We want to find, among 11 films with (110) faces, a crystal whose ionisation energy is 5.77 eV, allowing 0.10 eV. The ionisation energy is calculated for one candidate after another with PBE0@PBE in GPAW. The structures used here were not relaxed with the same method. They had been relaxed earlier with PBEsol.

The table below gives the band gap of the candidates, as found in earlier calculations.

```
candidate,crystal structure,film,band gap (eV)
SrF2(110),fluorite,10.2 Å,8.157
AlGaInSb2P(110),C222_1,17.2 Å,1.921
ZnSe(110),zinc blende,6.0 Å,3.621
BN(110),–,"8 Å, B at the surface",4.603
SnSiO4(110),C222_1,5.1 Å,5.186
Cd2As2O7(110),–,"11 Å, O at the surface",4.477
Mg2ZnGeO4(110),–,"8 Å, Ge at the surface",3.678
BAs(110),zinc blende,16.9 Å,1.681
Al7Sb2As5(110),–,"14 Å, Sb at the surface",1.491
GaP(110),zinc blende,5.8 Å,1.651
MgO(110),rock salt,13.4 Å,4.452
```

In earlier results for films with (110) faces, the band gap and the ionisation energy mostly rise together: a larger band gap tends to come with a higher ionisation energy. This informs which candidate we take.

The search begins with SnSiO4(110), whose ionisation energy turns out to be 9.96 eV. That is too high, so we turn to a crystal with a smaller band gap: Al7Sb2As5(110), whose band gap is 1.491 eV. It gives 5.45 eV. The straight line through the two most recent results meets the target at a band gap near 1.753 eV. So BAs(110) is next, at 1.681 eV, and it gives 5.76 eV. With this crystal the target of 5.77 eV is met, and the search ends after three runs.